Calculations with r2SCAN+rVV10 in VASP are used to locate the biaxial strain in the (0001) plane at which the volume per atom of TaGe2Sb (R3m) reaches 21.1 Å³ to within 0.1 Å³. Runs are limited to 0, +1, +2 and +3 %, and no intermediate settings are available.

The first run, at 0 %, gives 20.6 Å³. Physically, stretching a crystal usually gives it more volume. As the value so far is too low, the next run was made with +2 %, which yields 21.2 Å³. With this, the target of 21.1 Å³ is met within the tolerance, and the search stops here.